The aim was to find, among 14 crystals that contain gallium, a crystal whose elastic constant C12 is 36.5 GPa to within 5.0 GPa. Each candidate was calculated separately using SevenNet-l3i5 in SevenNet.

From earlier calculations, the formation energy is already available for all candidates:

| candidate | structure | formation energy (eV/atom) |
|---|---|---|
| ScGaIn2O6 | P-6m2 | -2.0974 |
| Y3GaInN5 | R3m | -0.9655 |
| Sc3Al4GaO12 | R3 | -3.0145 |
| Al3Ga2N5 | R3m | -1.0631 |
| Al2GaB2N5 | R3m | -0.8139 |
| HfTiGaCuO6 | R3 | -2.3424 |
| Al2GaSbAs2 | I-4m2 | -0.3185 |
| ScGa2InSe6 | P-3m1 | -0.7458 |
| Mg4Ga2O7 | P6_3/mmc | -2.3080 |
| YAl2GaO6 | R3 | -2.7812 |
| Ga2In3Sb3As2 | R3m | -0.1308 |
| GaTlCu2S4 | I-4 | -0.4051 |
| CaZn2Ga2 | P4/nmm | -0.3504 |
| AlGaBi2 | P3m1 | 0.0546 |

Among crystals that contain gallium, a higher formation energy has generally gone together with a lower elastic constant C12 in earlier results. The selection here is guided accordingly.

For the first candidate, Al2GaB2N5, the elastic constant C12 comes out as 404.3 GPa. The value is too high. Moving to a higher formation energy, the next candidate was AlGaBi2, with 0.0546 eV/atom, and it gave 33.7 GPa. This crystal is therefore the one that was sought.